**Finding the biaxial strain in the (11-20) plane at which Ti (P6/mmm) reaches a given maximum zone-centre phonon frequency without LO shift**

Using LDA in the unnamed code, we search for the biaxial strain in the (11-20) plane at which the maximum zone-centre phonon frequency without LO shift of Ti (P6/mmm) lies within 0.60 cm⁻¹ of 220.90 cm⁻¹. We are restricted to the settings -1.6, -0.8, 0, +0.8 and +1.6 %, and no other runs can be performed.

The first run, at −0.8 %, gives 226.84 cm⁻¹.

That lies too high, but with only one result we cannot yet tell which way to move. A second run at +0.8 % gives 220.98 cm⁻¹. This is within the tolerance of the target, so the search ends here.